Calculations with LDA in CP2K 2026.2 are used to find the share of Se replaced by S for which Sn2Pb3Te3Se2 (Imm2) attains a lattice parameter b of 21.78 Å, to within 0.01 Å. The settings considered here are restricted to 0, 25, 50, 75 and 100 %.

The first run, at 50 %, yields 21.73 Å. Since the value is too low and the direction of change is not yet known, a second calculation is carried out at 100 %, yielding 21.60 Å. From a straight line through the two most recent results, the target is expected at about 31 %. The run is made at 25 %, the nearest available setting, and gives 21.78 Å. The target is thus reached within the tolerance, and the search was completed after three runs.